The task: find the pressure that gives Ba2FeMoO6 (Fm-3m) a change in volume per atom of -4.3 %, within 0.2 %. We calculate with MACE-MPA-0 in MACE. Our data set gives results at 1.5, 3, 4.5 and 6 GPa only.

The search starts at 4.5 GPa, with a result of -3.3 %.

The value is too high. One run does not show which way to go, so we try 6 GPa. It gives -4.3 %.

We are within the tolerance now, and the search stops after two runs.